## Choosing the uniaxial strain along z that gives TlBiS2 (R-3m) a target energy above the undeformed crystal

At which uniaxial strain along z does TlBiS2 (R-3m) reach an energy above the undeformed crystal of 1.7 meV/atom, within 0.1 meV/atom? This is answered with PBEsol calculations in the unnamed code. Only the settings -2.4, -1.8, -1.2 and −0.6 % are available for calculation.

A first calculation at −1.2 % gives 0.8 meV/atom. The last result was too low. The relevant physical fact is that the energy rises as the crystal is deformed further. Accordingly, −1.8 % was chosen next. This run gave 1.7 meV/atom. The deviation from 1.7 meV/atom is within the tolerance. In total, the search took two runs.